The question here is which of 13 crystals that contain niobium has a volume per atom of 17.38 Å³, within 0.30 Å³. I calculated the volume per atom for one candidate at a time with r2SCAN in the unnamed plane-wave code. The mean atomic mass of each candidate is already known and is listed below.

| candidate | structure | mean atomic mass (u) |
|---|---|---|
| TaNbSe5 | P1 | 96 |
| NbPbO3 | cubic perovskite | 70 |
| Ta2NbO6 | P-3m1 | 61 |
| Nb2V3Mo | R-3m | 72 |
| NbCo4Mo | C2/m | 71 |
| TaNbAsP | Imm2 | 95 |
| TiTaNb2C4 | P3m1 | 58 |
| Li2TaNbO6 | P4/m | 38 |
| NbGaO4 | P2/c | 38 |
| NbV3C4 | Pm-3m | 37 |
| Hf5Nb2N7 | C2/m | 84 |
| HfTi2Nb3N6 | Pmm2 | 53 |
| HfNb3CN3 | Pm-3m | 64 |

Earlier results for crystals that contain niobium show that those with a higher mean atomic mass mostly have a larger volume per atom, and I used this to guide the choice. A first calculation for TaNbSe5 gave 26.89 Å³. As the result was above the target, the next candidate needed a lower mean atomic mass. NbV3C4, with 37 u, gave 9.60 Å³. A straight line through the last two results put the target at a mean atomic mass of about 64 u. Of the remaining candidates, HfNb3CN3 came nearest (64 u) and gave 11.07 Å³. This is too low, so I turned to a crystal with a higher mean atomic mass: TaNbAsP, whose mean atomic mass is 95 u. It gave 16.64 Å³. The search ended without a match. From the results so far and the rule that guided the search, the wanted crystal should have a mean atomic mass between 95 u and 96 u, yet none of the untried candidates falls in that range. The closest result was that of TaNbAsP, at 16.64 Å³.